Among 11 crystals of space group P2/m, we want one whose formation energy is −2.210 eV/atom, within 0.090 eV/atom. The formation energy is calculated for each candidate in turn, with PBEsol in VASP.

Earlier calculations give the following volume per atom for each candidate.

| candidate | volume per atom (Å³) |
|---|---|
| HfZn4SnO8 | 11.609 |
| Mg4ZnCdO6 | 10.064 |
| LiScNbS4 | 18.401 |
| GaHgSe2Br | 27.111 |
| Cu3Au5Sn8 | 20.885 |
| SrNb2C2 | 17.029 |
| MgReS4 | 17.364 |
| Al7Co | 14.826 |
| HfGeSn2O8 | 11.542 |
| CuAu3Sn4 | 21.505 |
| HfNbW2O8 | 11.608 |

Among crystals of space group P2/m, those with a larger volume per atom mostly have a higher formation energy as well, judging by earlier results. That shapes which candidate we try. Starting with Al7Co, we get a formation energy of −0.055 eV/atom. Too high. Next is Mg4ZnCdO6, whose volume per atom is smaller at 10.064 Å³, and it gives −2.251 eV/atom. So this is the one, and the search ends here.